## Band gap of GeO2 (P4_12_12) as a function of thickness of a film with (001) faces

At which thickness of a film with (001) faces does the band gap of GeO2 (P4_12_12) come to 2.11 eV, within 0.01 eV? The question is addressed by calculations with PBEsol, carried out in GPAW 26.7.0. Before these calculations, all structures had been relaxed using PBE. Because the runs were restricted to 5.5, 7.3, 9.1 and 11 Å, intermediate settings are not considered here.

Starting at 11 Å, the calculation returns 2.03 eV.

Because the opening run at the extreme end of the range already produced a value below the target, the search could move in one direction only. At 7.3 Å the result was 2.11 eV.

With this value inside the tolerance, no further runs are needed.